# Screening crystals that contain platinum by Debye temperature

Among 8 crystals that contain platinum, the aim was a Debye temperature of 293.95 K to within 5.00 K. Each candidate was calculated in turn with PET-OMAD-S in UPET. The table below lists the mean nearest-neighbour distance of each candidate from earlier calculations.

| candidate | structure | mean nearest-neighbour distance (Å) |
|---|---|---|
| Lu3InPt3Sn2 | Amm2 | 2.8145 |
| Pt3Ir | Cu3Au type | 2.7536 |
| NbPt2Si3 | Pmc2_1 | 2.4575 |
| TaPt2W5 | P-4m2 | 2.5743 |
| PdPt2IrSi4 | Pm | 2.4066 |
| Zr4ZnPt | C2/m | 2.8731 |
| Na2PtS2 | Immm | 2.5954 |
| CaZnGaPt | R3m | 2.6383 |

For crystals that contain platinum, a larger mean nearest-neighbour distance had mostly come with a lower Debye temperature in earlier results, so the search followed that trend. The search began with PdPt2IrSi4, at 357.60 K. This was too high, so the next candidate had a larger mean nearest-neighbour distance: Na2PtS2, at 2.5954 Å. It gave 182.23 K. A linear estimate from the last two results gave a mean nearest-neighbour distance of about 2.4751 Å. The closest remaining candidate was NbPt2Si3 (2.4575 Å), which gave 391.62 K. From a straight line through the two latest results, the target lay near a mean nearest-neighbour distance of 2.5218 Å. We took TaPt2W5, at 2.5743 Å, and obtained 291.81 K. This was the crystal the search had been looking for, found after four runs.